# Picking a crystal with a given estimated Vickers hardness from crystals of space group I-4

We are looking for a crystal among 11 crystals of space group I-4 with an estimated Vickers hardness of 19.6 GPa, give or take 0.8 GPa. Each candidate is calculated in turn with PET-MAD-S 1.6 in UPET 0.3.1. From previous calculations, we already know the volume per atom of every candidate. They are listed below.

```
candidate	volume per atom (Å³)
Al4GaSb5	29.434
SiGe5N8	10.928
AlGa4N5	11.180
Al4GaAs5	22.908
SiGe4SnN8	11.576
Si4Ge5Sn	22.642
Si4GeC5	10.657
Al4GaP5	20.472
Si4SnC5	11.364
Al4GaN5	10.629
GaIn4As5	27.206
```

In earlier results for crystals of space group I-4, the crystals with a lower estimated Vickers hardness were mostly the ones with a larger volume per atom, so we use the volume per atom to guide the search.

Starting with SiGe5N8, we get 17.7 GPa. The result is below the target, so we move to a smaller volume per atom and try Al4GaN5, at 10.629 Å³. It gives 19.3 GPa. So this crystal matches within the tolerance, and the search stops here.